The target was a volume per atom of 30.6 Å³ for GaInBiAs (Pmm2), within 0.1 Å³, reached by varying the biaxial strain in the (100) plane. The calculations used PBE in VASP. Runs were possible only at -2.4, -1.2, 0, +1.2 and +2.4 %.

The search started at +1.2 %, which gave 31.9 Å³.

It is known that stretching a crystal usually gives it more volume. Because the current value was too high, -1.2 % was chosen next. It gave 31.0 Å³.

A straight line through the last two runs reached the target at about -2.3 %. The nearest available setting, -2.4 %, gave 30.6 Å³.

That met the target of 30.6 Å³ within the tolerance, which closed the search.